# Finding the biaxial strain in the (001) plane that gives Si13Ge3 (Pm) the wanted in-plane stress

For Si13Ge3 (Pm), we search for the biaxial strain in the (001) plane that gives an in-plane stress of 1.408 GPa, within 0.300 GPa. Each run uses Tersoff in LAMMPS 22 Jul 2025. Only -1.5, -0.75, +0.75 and +1.5 % are available as settings for the runs.

At +1.5 %, the first calculation yields 3.015 GPa. With the value too high, we turn to +0.75 %, because more stretching needs more tensile stress. This run gives 1.545 GPa. This lies within the tolerance, so the search stops here after two runs.